**Selecting from crystals of space group I-42m by formation energy**

Among 13 crystals of space group I-42m, we looked for a formation energy of -2.3194 eV/atom, within 0.0900 eV/atom. The formation energy was computed with r2SCAN in VASP for one candidate at a time. The table below lists the mean nearest-neighbour distance of each candidate from earlier calculations.

| candidate | mean nearest-neighbour distance (Å) |
|---|---|
| Li2GaInS4 | 2.343 |
| Al4As3P | 2.410 |
| K3AsS4 | 2.540 |
| Cu3BiTe4 | 2.609 |
| W3P | 2.463 |
| Mg2AlCuSe4 | 2.448 |
| BeCdPb2As4 | 2.433 |
| In2CdGeSb4 | 2.730 |
| LaAl2BiO6 | 2.021 |
| ZnCdHg2Te4 | 2.727 |
| NaLaSn2O6 | 2.143 |
| Na2SrSiS4 | 2.391 |
| TaCu3Se4 | 2.415 |

Among crystals of space group I-42m, a larger mean nearest-neighbour distance mostly goes with a higher formation energy, according to earlier results. This trend guided the search. The first candidate is Cu3BiTe4. Its formation energy is -0.1012 eV/atom. To lower the result, we chose NaLaSn2O6, whose mean nearest-neighbour distance is smaller (2.143 Å). This gives -2.3684 eV/atom. This is the crystal that was sought.